This search looks for the biaxial strain in the (100) plane that brings the volume per atom of TiZn2Pd (P4/mmm) to 15.183 Å³ within 0.010 Å³. All runs use MACE-MPA-0 in MACE 0.3.16. The available settings were limited to -0.8, 0, +0.8 and +1.6 %.

With the setting at 0 %, the first result is 15.102 Å³.

It is known that stretching a crystal usually gives it more volume. With the current value too low, this points to +1.6 %, and the result there is 15.213 Å³.

A straight line through the last two runs reaches the target at about +1.17 %. The nearest available setting is +0.8 %, which gives 15.150 Å³.

Since the target of 15.183 Å³ falls between the results for +0.8 % and +1.6 %, and no setting lies between these two, no run can meet the tolerance. Setting +1.6 % gives the closest value, 15.213 Å³. Interpolating linearly, the target would be reached at about +1.22 %.